## ReMo3Se3S5 (Pm): volume per atom against share of Se replaced by Te

At which share of Se replaced by Te does the volume per atom of ReMo3Se3S5 (Pm) come to 20.593 Å³? The answer is found by calculations with rev-vdW-DF2 in VASP 6.6.1. A deviation of up to 0.090 Å³ is accepted. Only the settings 0, 33.3, 66.7 and 100 % are available for runs.

The search starts at 33.3 %. The result is 19.348 Å³. The first value falls short of the target. To find the direction, a second run is made at 100 %. Its result is 20.604 Å³. The target of 20.593 Å³ is reached within the tolerance. The search stops after two runs.